**Search over pressure for a chosen lattice parameter a of Al2Co (Cmmm)**

At which pressure does the lattice parameter a of Al2Co (Cmmm) come to 4.03 Å, within 0.01 Å? Calculations with LDA in VASP 6.6.1 answer this. At present, the runs are limited to 0, 5, 10 and 15 GPa.

Starting at 0 GPa gives a value of 4.11 Å.

It is known that pressure usually shortens the lattice parameters. With the current value too high, the next setting is 10 GPa, and it gives 4.03 Å. That result is close enough to 4.03 Å, and the search stops after two runs.